## Which of the crystals of space group Pmmm that contain oxygen reaches a target minimum direct gap

We search 10 crystals of space group Pmmm that contain oxygen for one with a minimum direct gap of 2.6 eV within 0.1 eV, calculating the minimum direct gap with PBE in VASP 6.6.1 for one candidate at a time.

We collect the formation energy of the candidates, taken from earlier calculations, in the following table.

| candidate | formation energy (eV/atom) |
|---|---|
| BaCaZrHfO6 | −3.2674 |
| Si3GeO8 | −2.3369 |
| Ge3SnO8 | −1.5660 |
| BaSrZrHfO6 | −3.3431 |
| SiGeO4 | −2.0707 |
| TiGe3O8 | −1.9651 |
| GeSn3O8 | −1.5862 |
| ZrHfTi2O8 | −3.2077 |
| BaSrHfSnO6 | −2.8041 |
| BaMgZrHfO6 | −2.9502 |

For crystals of space group Pmmm that contain oxygen, earlier results link a higher formation energy to a smaller minimum direct gap in most cases, which directs the search.

We start with TiGe3O8, whose minimum direct gap comes out at 1.2 eV.

To bring the value up, we select BaSrHfSnO6, whose formation energy of −2.8041 eV/atom is lower, and obtain 3.3 eV.

The last two results place the target at a formation energy of about −2.5244 eV/atom on a straight line. Nearest among the remaining crystals is Si3GeO8 (−2.3369 eV/atom), which gave 3.6 eV.

The result for Si3GeO8 moves away from the target, against the rule of thumb, so formation energy alone does not determine the outcome. We continue the search. Being above the target, this points to a crystal with a higher formation energy, and SiGeO4, at −2.0707 eV/atom, yields 2.6 eV.

The result identifies this crystal as the one sought.